## Finding the pressure at which Al2HgTe4 (I-4) reaches a set density

Goal: a density of 6.4 g/cm³ for Al2HgTe4 (I-4), within 0.1 g/cm³, by adjusting the pressure. All runs use PBEsol in VASP. The workflow only runs at a fixed set of settings, so I can choose among 0, 1, 2 and 4 GPa and no other values.

The run at 0 GPa comes first and gives 5.7 g/cm³. At this point the result was too low. It is known that pressure raises the density, so the next run used 1 GPa and gave 5.9 g/cm³. A linear estimate from the last two runs puts the target near 3.5 GPa, so I run at 4 GPa, the closest setting available. It gives 6.3 g/cm³. The search is complete after three runs, as the result falls within the tolerance.